Searching yttrium-doped crystals that contain oxygen for a target change in volume per atom

Among 12 yttrium-doped crystals that contain oxygen, we search for one whose change in volume per atom is 1.9 % within 0.1 %. The candidates are calculated one by one with PET-OMat-S, using UPET.

From earlier calculations, the distance to the site's neighbours of each candidate is already known. The values are listed below.

```json
[
  {"candidate": "Zr3HfO8", "crystal structure": "Amm2", "defect": "Y-doped, cell of 24 atoms", "mean distance to neighbours (Å)": 2.29},
  {"candidate": "BaSrNb2O6", "crystal structure": "Fm-3m", "defect": "Y-doped, cell of 40 atoms", "mean distance to neighbours (Å)": 2.85},
  {"candidate": "TiO2", "crystal structure": "I4_1/amd", "defect": "Y-doped, cell of 54 atoms", "mean distance to neighbours (Å)": 2.18},
  {"candidate": "ZrO2", "crystal structure": "P4_2/nmc", "defect": "Y-doped, cell of 24 atoms", "mean distance to neighbours (Å)": 2.28},
  {"candidate": "ZrHfO4", "crystal structure": "Cmmm", "defect": "Y-doped, cell of 24 atoms", "mean distance to neighbours (Å)": 2.24},
  {"candidate": "La3NbO7", "crystal structure": "Pnma", "defect": "Y-doped, cell of 44 atoms", "mean distance to neighbours (Å)": 2.35},
  {"candidate": "LaTiNO2", "crystal structure": "I2_12_12_1", "defect": "Y-doped, cell of 30 atoms", "mean distance to neighbours (Å)": 2.36},
  {"candidate": "SrHfO3", "crystal structure": "I4/mcm", "defect": "Y-doped, cell of 30 atoms", "mean distance to neighbours (Å)": 2.61},
  {"candidate": "Gd2O3", "crystal structure": "P-3m1", "defect": "Y-doped, cell of 30 atoms", "mean distance to neighbours (Å)": 2.40},
  {"candidate": "CaO", "crystal structure": "I4/mmm", "defect": "Y-doped, +3% biaxial strain in the (001) plane, cell of 32 atoms", "mean distance to neighbours (Å)": 2.36},
  {"candidate": "MgZn3Cd2O6", "crystal structure": "R3", "defect": "Y-doped, cell of 24 atoms", "mean distance to neighbours (Å)": 2.18},
  {"candidate": "Li6Hf2O7", "crystal structure": "C2/c", "defect": "Y-doped, cell of 30 atoms", "mean distance to neighbours (Å)": 2.25}
]
```

In yttrium-doped crystals that contain oxygen, as earlier results show, the change in volume per atom mostly decreases as the distance to the site's neighbours becomes larger. This served as our guide in the search. We start with Y-doped ZrHfO4, which gives 2.5 %. Too high, so we move to a larger distance to the site's neighbours. The candidate Y-doped La3NbO7 has 2.35 Å and gives -0.8 %. A straight-line estimate through the latest two results gives a distance to the site's neighbours of about 2.26 Å. Of the candidates not yet calculated, Y-doped Li6Hf2O7 lies nearest, at 2.25 Å, and yields 2.8 %. A linear estimate from the last two results gives a distance to the site's neighbours of about 2.27 Å. The closest remaining candidate is Y-doped ZrO2, at 2.28 Å. It gives 1.9 %. Since this crystal meets the target, we stop here.